We looked for the biaxial strain in the (110) plane that brings the mean nearest-neighbour distance of BaCu2O2 (I4_1/amd) to 1.971 Å, with a tolerance of 0.003 Å, using HSE06 in VASP. Our choice was restricted to the settings we could actually run, which were -3, -1.5, 0, +1.5 and +3 %.

The run at -1.5 % comes out at 1.985 Å.

So far the value is too high. We know that stretching a crystal usually moves its atoms apart, so the next step was -3 %, which gave 1.972 Å. This meets the target of 1.971 Å within the tolerance, which ends the search.